Target: a volume per atom of 23.989 Å³ for MgZn3Cd2Se6 (P31m), within 0.010 Å³. Setting: strain along [1-100] under uniaxial stress. Method: LDA in VASP. Calculations are available only at -1.2, 0, +1.2 and +2.4 %.

The first run, at 0 %, gives 24.092 Å³.

Because stretching a crystal usually gives it more volume, a result that is too high points to −1.2 %. That setting gives 23.988 Å³. This value is close enough to 23.989 Å³. The search is complete after two runs.